The density is to be calculated with LDA in GPAW 26.7.0, one crystal at a time, until one of 14 crystals that contain silicon is found with a value of 4.9 g/cm³, within 0.3 g/cm³.

The mean atomic mass of each candidate is already known and is listed below.

```json
[
  {"candidate": "WSiGe", "structure": "Cmcm", "mean atomic mass (u)": 95},
  {"candidate": "Si5GeN8", "structure": "I-4", "mean atomic mass (u)": 23},
  {"candidate": "ZnSiAsP", "structure": "I2_12_12_1", "mean atomic mass (u)": 50},
  {"candidate": "ZnPtSi2", "structure": "P-3m1", "mean atomic mass (u)": 79},
  {"candidate": "HfSiGeSnO8", "structure": "P-1", "mean atomic mass (u)": 44},
  {"candidate": "SiPb2", "structure": "fluorite", "mean atomic mass (u)": 147},
  {"candidate": "Si5Sn3", "structure": "Pm", "mean atomic mass (u)": 62},
  {"candidate": "ZrSiN2O", "structure": "Cc", "mean atomic mass (u)": 33},
  {"candidate": "W3Si4Ge2", "structure": "C2/m", "mean atomic mass (u)": 90},
  {"candidate": "Si5Ge2Sn5", "structure": "P3m1", "mean atomic mass (u)": 73},
  {"candidate": "Ti2MoSiC2", "structure": "P-6m2", "mean atomic mass (u)": 41},
  {"candidate": "SiS2", "structure": "I-42d", "mean atomic mass (u)": 31},
  {"candidate": "SiO2", "structure": "C222_1", "mean atomic mass (u)": 20},
  {"candidate": "TaSiGe2", "structure": "P-4m2", "mean atomic mass (u)": 89}
]
```

A guide for the search comes from earlier results for crystals that contain silicon. Within this group, a higher mean atomic mass mostly goes with a higher density. Si5Sn3 is calculated first, and its density is 4.2 g/cm³. Since the value is too low, the next crystal should have a higher mean atomic mass. The choice is ZnPtSi2, at 79 u, and it yields 8.2 g/cm³. A straight line through the last two results puts the target at a mean atomic mass of about 65 u. Of the remaining candidates, Si5Ge2Sn5 comes nearest (73 u), and it gives 4.8 g/cm³. That is within the tolerance, so this is the crystal the search was meant to find.